Adjusting biaxial strain in the (001) plane to reach a chosen maximum zone-centre phonon frequency without LO shift in YSc2InN4 (I-4m2)

This search looks for the biaxial strain in the (001) plane at which YSc2InN4 (I-4m2) reaches a maximum zone-centre phonon frequency without LO shift of 518 cm⁻¹, within 1 cm⁻¹. I ran the calculations with r2SCAN in the unnamed code. In this setup, runs are possible only at -0.75, 0, +0.75 and +1.5 %.

The first run, at 0 %, gave 521 cm⁻¹.

With the value too high and only one run done, I chose +0.75 % as a probe. It gave 534 cm⁻¹.

The direction was wrong, so the next run was at −0.75 %. It gave 517 cm⁻¹.

The result lies within the tolerance of the target, so no further runs are needed.